The task is set for NaTaN2 (R-3m). At which pressure does its band gap come to 1.528 eV, within 0.004 eV? Calculations with r2SCAN in VASP 6.6.1 are used to answer this. Runs are possible only at 0, 2.5, 5, 7.5 and 10 GPa.

First, 0 GPa is tried. It gives 1.593 eV.

Too high a value was returned by the first run. That run had been made at an extreme setting. For this reason the remaining candidates all lie on one side, and 5 GPa is taken next. The result is 1.551 eV.

By a linear estimate, about 7.7 GPa is needed. This is rounded to 7.5 GPa. There, 1.530 eV is obtained.

This lies within the tolerance of the target. The search is finished after three runs.